# Identification of a crystal with a given band gap among crystals that contain gallium

The question addressed was which of 11 crystals that contain gallium attains a band gap of 4.52 eV, within 0.20 eV. The band gap was calculated successively for single candidates, using HSEsol with VASP 6.6.1. Prior to these calculations, the structures were relaxed with r2SCAN.

The mean atomic mass was available for every candidate in advance and is tabulated below.

```
candidate      structure  mean atomic mass (u)
Zn2AlGa3O8          R-3m                  35.4
AlGaBN3             P3m1                  24.9
Sc2GaInSe6            R3                  74.8
AlGaInBiSb4          I-4                 113.4
ScAl2GaN4             Pm                  28.1
Ga3AsPN             P3m1                  54.8
AlGa2As2P           Imm2                  57.9
YScGa2N4            P4mm                  41.2
GaAs         zinc blende                  72.3
ScGaO3              Pnma                  32.5
AlGa3P3N            Pmm2                  42.9
```

Since, for crystals that contain gallium, a higher mean atomic mass has mostly been accompanied by a smaller band gap in earlier results, candidates are chosen with this in view.

The search was started with ScGaO3. Its band gap was found to be 6.08 eV. The value exceeds the target. Accordingly, Ga3AsPN, whose mean atomic mass is higher at 54.8 u, was calculated next and yielded 0.00 eV. A linear estimate from the last two results placed the target at a mean atomic mass of about 38.2 u. The nearest candidate left was Zn2AlGa3O8 (35.4 u), which gave 4.60 eV. This crystal is therefore the one that was sought, and the search is ended.